### Searching crystals of space group Fmmm for a chosen Fermi velocity

Among 9 crystals of space group Fmmm, we look for one with a Fermi velocity of 4.78 ×10⁵ m/s, within 0.10 ×10⁵ m/s. We calculate candidates one by one with r2SCAN in VASP. The calculations start from crystal structures that PBE has already relaxed. The mean atomic mass is known for all candidates. The table collects it.

| candidate | mean atomic mass (u) |
|---|---|
| TaMo2 | 124 |
| Fe2Pd | 73 |
| NbW2 | 154 |
| FeMo2 | 83 |
| Fe2Co | 57 |
| TaW2 | 183 |
| WMo2 | 125 |
| TiMo2 | 80 |
| GeSn | 96 |

For crystals of space group Fmmm, earlier results link a higher mean atomic mass to a higher Fermi velocity in most cases. We let this steer the search.

We start with NbW2, whose Fermi velocity comes out at 7.93 ×10⁵ m/s. That is too high, so we turn to a crystal with a lower mean atomic mass: TiMo2, with 80 u. It gives 4.72 ×10⁵ m/s. This is the crystal we are looking for, so the search stops here.